The search looks for the biaxial strain in the (001) plane that brings the band gap of Y3ScIn2N6 (Pmmm) to 1.36 eV within 0.02 eV, using HSE06 calculations in VASP 6.6.1. Geometries were relaxed with r2SCAN in a preceding step. Only the settings 0, +1, +2 and +3 % are available for runs.

A first run at +2 % yields 1.19 eV.

To find the direction from a result that is too low, a second run is made at +1 %, giving 1.31 eV.

Not far enough yet. The run at 0 %, further in the same direction, gives 1.36 eV.

This is within the tolerance, so the search ends.